Which of 10 crystals that contain selenium has an effective hole mass of 0.63 mₑ, within 0.02 mₑ? We calculate the effective hole mass one candidate at a time with r2SCAN+D3(BJ) in VASP. For each candidate, the band gap is already known from earlier calculations:

```
candidate     structure  band gap (eV)
Ga6TeSe5             Cm          1.272
AlIn2Se3             P1          1.400
Ga3InTe2SeS          Cm          0.671
Hg4Se3S             P-1          1.305
Ga2In2Te2SeS         Cm          0.711
H8SeC13            P2/c          2.479
LiGeBSe4            I-4          2.142
GaIn7Se8             Cm          0.810
Mo2Se3S            Imm2          0.844
CdSe4S           Pmn2_1          0.859
```

The search relies on earlier results for crystals that contain selenium, in which a larger band gap mostly comes with a larger effective hole mass.

We start with AlIn2Se3, which gives 0.33 mₑ.

The last value lies below the target, so the next candidate needs a larger band gap. We choose LiGeBSe4 (2.142 eV), which gives 0.62 mₑ.

This crystal meets the criterion, and the search closes.